### The band gap of Ge2As2Te5 (P-3m1) as a function of pressure

At which pressure does Ge2As2Te5 (P-3m1) reach a band gap of 0.419 eV, within 0.030 eV? We answer this with HSE06 calculations in VASP. Structural relaxation was done separately, with rev-vdW-DF2. Only the settings 0, 1.5, 3 and 6 GPa are available for runs.

First, at 0 GPa: 0.534 eV. Starting from an extreme setting left just one direction open once the first value proved too high. Next in line is 1.5 GPa, which yields 0.412 eV. This lies within the tolerance of the target, so the search ends after two runs.